Which of 12 crystals that contain aluminium had an effective electron mass of 0.63 mₑ, within 0.06 mₑ? The effective electron mass was calculated for one candidate at a time with PBEsol in CP2K. Previous calculations supplied the starting point, namely the minimum direct gap of each candidate, listed here.

| candidate | structure | minimum direct gap (eV) |
|---|---|---|
| AlGaIn2N4 | Cm | 0.5 |
| YAlN2 | C2 | 2.2 |
| YAl4BN6 | P3m1 | 2.5 |
| AlCuW2O8 | C2/c | 1.0 |
| Al5GaAs6 | Pmm2 | 1.4 |
| LuAlO3 | Imma | 4.5 |
| Al2Au2SeS3 | C2 | 1.6 |
| YV2AlO8 | I-4 | 2.1 |
| Al4AsP3 | P-4m2 | 1.4 |
| Li2AlGaO4 | Pmn2_1 | 3.7 |
| Al2BAs2P | P3m1 | 0.5 |
| ScAl2InSe6 | R3 | 1.2 |

Earlier results for crystals that contain aluminium showed that those with a larger minimum direct gap mostly had a larger effective electron mass, and this guided the choice. YAl4BN6 was calculated first. Its effective electron mass came to 0.40 mₑ. Too low, and the search moved to a larger minimum direct gap, choosing Li2AlGaO4 (3.7 eV), which gave 0.41 mₑ. Since the value was below the target, LuAlO3 was tried next, with a larger minimum direct gap of 4.5 eV. The result was 0.62 mₑ. That was close enough to 0.63 mₑ, so this crystal was the one the search had been looking for. It took three runs.